Sought: one of 10 crystals that contain beryllium with a Grüneisen parameter of 1.6, within 0.1. Candidates are calculated one at a time with PBEsol in Quantum ESPRESSO 7.5. The table gives the shear modulus of every candidate from earlier calculations.

| candidate | structure | shear modulus (GPa) |
|---|---|---|
| ZnBeSe2 | P-4m2 | 38.32 |
| Be2TeS | P-4m2 | 50.92 |
| LiBeSb | P4/nmm | 23.38 |
| BeTe | zinc blende | 41.33 |
| Be5Co | F-43m | 140.75 |
| Be5Pt | F-43m | 169.38 |
| ZnBeS2 | P3m1 | 44.53 |
| LiBeP | P4/nmm | 45.44 |
| BeNi | CsCl type | 100.50 |
| BeAu | CsCl type | 54.25 |

Among crystals that contain beryllium, those with a higher shear modulus have mostly had a larger Grüneisen parameter in earlier results, and the search uses this. For Be5Co, the first candidate, the Grüneisen parameter is 1.4. The value lies below the target, so Be5Pt is chosen for its higher shear modulus, 169.38 GPa. It yields 1.6. That is close enough to the target, and this crystal is the one looked for.